### Finding the biaxial strain in the (001) plane that gives Na2PtO3 (Fddd) a chosen volume per atom

Goal: a volume per atom of 11.45 Å³ for Na2PtO3 (Fddd), within 0.02 Å³, by choosing the biaxial strain in the (001) plane. Method: PBE, run in VASP 6.6.1. Only the settings -3, -2, -1 and 0 % are open to us.

At -2 %, the first run yields 11.30 Å³. So far the value is too low. We know that stretching a crystal usually gives it more volume. The search therefore moves to -1 %. The result is 11.46 Å³. This meets the target within the tolerance. The search took two runs.